## Matching a target work function within sheets that contain vanadium

This brief looks among 9 sheets that contain vanadium for one with a work function of 5.72 eV, with a tolerance of 0.03 eV. Runs use PBE in GPAW 26.7.0, one candidate at a time. For each candidate, the mean nearest-neighbour distance is already known from earlier calculations:

```
candidate,mean nearest-neighbour distance (Å)
VMoS4,2.378
VSe2,2.497
HfVSe2S2,2.487
VSnSe3S,2.484
VSnSe4,2.559
VPt2Te6,2.700
VCrBr6,2.526
VPt2Se6,2.527
VPt2S6,2.398
```

For sheets that contain vanadium, earlier results show mean nearest-neighbour distance and work function mostly moving in opposite directions: a larger mean nearest-neighbour distance usually means a smaller work function. I pick candidates accordingly.

My first run is for VSe2. The work function is 5.00 eV.

Too low. I pick VMoS4, with a smaller mean nearest-neighbour distance of 2.378 Å, and get 5.98 eV.

The linear estimate from the last two runs is a mean nearest-neighbour distance near 2.410 Å. The closest remaining candidate is VPt2S6, at 2.398 Å. It gives 5.74 eV.

That puts it within the tolerance of the target, so this is the crystal sought, found after three runs.